The question for BaCu2O2 (I4_1/amd) is this: at which biaxial strain in the (110) plane does its band gap come to 0.99 eV, within 0.02 eV? Calculations with PBEsol in VASP 6.6.1 will tell us. In answering this, we are restricted to the settings at which a run can be made, namely -3, -1.5, 0, +1.5 and +3 %.

The search opens with a run at 0 %, which gives 1.30 eV.

We are above the target and need a second point to see which way to go. At +1.5 % the calculation gives 1.41 eV.

The straight line through the two most recent runs crosses the target at about -4.2 %. Taking the closest available setting, -3 %, we find 1.00 eV.

Since this is within the tolerance of the target, the search ends at this point.